Searching crystals of three elements for a target Young's modulus

Using MACE-MPA-0 in MACE 0.3.16, we work through 12 crystals of three elements, one at a time, in search of a Young's modulus of 168 GPa within 8 GPa. The table below collects the mean nearest-neighbour distance of every candidate from earlier calculations.

```
candidate         mean nearest-neighbour distance (Å)
Zr2CuOs (P4/mmm)                                 2.84
In2AsP (P4/nmm)                                  2.75
Li4I3Br (Pm-3m)                                  2.97
Ta3Nb5N8 (P3m1)                                  2.22
Zr3Hf4Mn (Pmm2)                                  2.96
GePb3C2 (Cm)                                     2.38
SrHfO3 (P4/mbm)                                  2.20
LiBiO3 (R-3c)                                    1.97
WSiC2 (I-42d)                                    1.93
NbTlO4 (Cmmm)                                    2.05
Pd3PtSi4 (Pm)                                    2.45
CoCu6Pt (P-6m2)                                  2.57
```

The choice follows a trend from earlier results for crystals of three elements: where the mean nearest-neighbour distance is larger, the Young's modulus is mostly lower.

The search starts at LiBiO3, whose Young's modulus is 131 GPa. We continue with WSiC2, whose mean nearest-neighbour distance is smaller at 1.93 Å, because the last result is too low. This yields 167 GPa. With this value within the tolerance, the search has found its crystal after two runs.